Choice of biaxial strain in the (001) plane for a target volume per atom of CaF2 (fluorite)

Runs with PET-MAD-S 1.6+D3(BJ) in UPET determine at which biaxial strain in the (001) plane the volume per atom of CaF2 (fluorite) comes to 13.52 Å³, within 0.02 Å³. Runs can be made at -1, -0.5, 0, +0.5 and +1 % and at no other settings.

The first run, at 0 %, gives 13.36 Å³.

The value so far is too low. Since stretching a crystal usually gives it more volume, the next setting is +1 %, which gives 13.52 Å³.

With the target of 13.52 Å³ met within tolerance, no further run is needed. The search took two runs.